Search over biaxial strain in its plane for a target electron affinity in AuBr (single layer)

For AuBr (single layer), the biaxial strain in its plane was sought at which the electron affinity equalled 3.153 eV to within 0.007 eV. All runs used r2SCAN in VASP 6.6.1. Only the settings -1, 0, +1 and +2 % were available for runs.

The first run, at +2 %, gave 3.064 eV.
The initial setting was at one end of the range, and the result was too low. All remaining candidates lay on one side of it. The next run used +1 % and gave 3.105 eV.
A straight line through the last two runs reached the target at about −0.2 %. The nearest available setting was 0 %, which gave 3.149 eV.
That value lay within the tolerance, and the search was closed.